Calculations with SCAN in GPAW are used to find which of 9 crystals that contain tellurium reaches a band gap of 0.4 eV, within 0.1 eV. We go through the candidates one by one. The crystal structures were relaxed beforehand with LDA, a different method from the one used for these values. The mean atomic mass is already known for every candidate. It is listed below.

| candidate | structure | mean atomic mass (u) |
|---|---|---|
| AgInTe2 | I-42d | 119 |
| Cd3Te2Se | P3m1 | 112 |
| Cd2TeSe | P-4m2 | 108 |
| Zn4TeSe2S | Amm2 | 72 |
| HgTe | wurtzite | 164 |
| TlTe | I4/mcm | 166 |
| YInAg2Te4 | I-4 | 116 |
| Cd2TeSe | P3m1 | 108 |
| Hg4TeSe2S | Amm2 | 140 |

We can make use of earlier results for crystals that contain tellurium. In those, the mean atomic mass and the band gap mostly move in opposite directions, so a higher mean atomic mass points to a smaller band gap.

Our first calculation is for Cd3Te2Se. The band gap is 0.7 eV.

We are above the target, so the next crystal should have a higher mean atomic mass. AgInTe2 fits, with 119 u, and gives 0.4 eV.

That value is near enough to the target, and we stop here with this crystal.